Tuning of W4Se7S (P3m1) toward a target effective hole mass by means of the biaxial strain in the (0001) plane

For W4Se7S (P3m1), the biaxial strain in the (0001) plane is sought at which an effective hole mass of 0.927 mₑ is obtained, with a tolerance of 0.009 mₑ. All runs were carried out with LDA in GPAW with local orbitals. The geometries were not relaxed in these calculations but had been optimized earlier with rev-vdW-DF2. Runs can be carried out at 0, +0.8, +1.6 and +2.4 % and at no other settings.

The initial run is performed at 0 % and gives 1.062 mₑ. Since the value at the extreme setting used first was too high, the search was continued on the only remaining side, with +0.8 %. A value of 0.989 mₑ was obtained. Assuming a linear dependence between the last two points, the target would be reached at about +1.48 %. At +1.6 %, the nearest setting available, 0.928 mₑ is obtained. Since the deviation from 0.927 mₑ is within the tolerance, this setting was accepted and the search was terminated after three runs.